We look for a crystal with a longitudinal speed of sound of 6.005 km/s, give or take 0.200 km/s, among 14 crystals of two elements. The longitudinal speed of sound is computed for one candidate after another, with PBE in GPAW 26.7.0.

The table below lists the volume per atom for each candidate, taken from earlier calculations.

```json
[
  {"candidate": "CuBr (wurtzite)", "volume per atom (Å³)": 23.72},
  {"candidate": "ReMo (CsCl type)", "volume per atom (Å³)": 15.37},
  {"candidate": "CdS (wurtzite)", "volume per atom (Å³)": 25.93},
  {"candidate": "NbW (CsCl type)", "volume per atom (Å³)": 16.94},
  {"candidate": "PbCl2 (fluorite)", "volume per atom (Å³)": 29.28},
  {"candidate": "MgO (rock salt)", "volume per atom (Å³)": 9.62},
  {"candidate": "NiAs2 (fluorite)", "volume per atom (Å³)": 16.82},
  {"candidate": "ScBi (rock salt)", "volume per atom (Å³)": 27.36},
  {"candidate": "ScS (rock salt)", "volume per atom (Å³)": 17.70},
  {"candidate": "CoCu (P4/mmm)", "volume per atom (Å³)": 11.56},
  {"candidate": "NbAs (I4_1md)", "volume per atom (Å³)": 17.69},
  {"candidate": "Si3C (P-4m2)", "volume per atom (Å³)": 14.95},
  {"candidate": "SiC (P6_3mc)", "volume per atom (Å³)": 10.56},
  {"candidate": "InPt3 (Cu3Au type)", "volume per atom (Å³)": 16.57}
]
```

Earlier results for crystals of two elements show that those with a larger volume per atom mostly have a lower longitudinal speed of sound, which helps choose where to look next.

1. Our first calculation is for CuBr and gives 3.393 km/s.
2. That is too low, so a crystal with a smaller volume per atom is next: NbAs, whose volume per atom is 17.69 Å³. It gives 5.969 km/s.

This crystal meets the requirement, which finishes the search after two runs.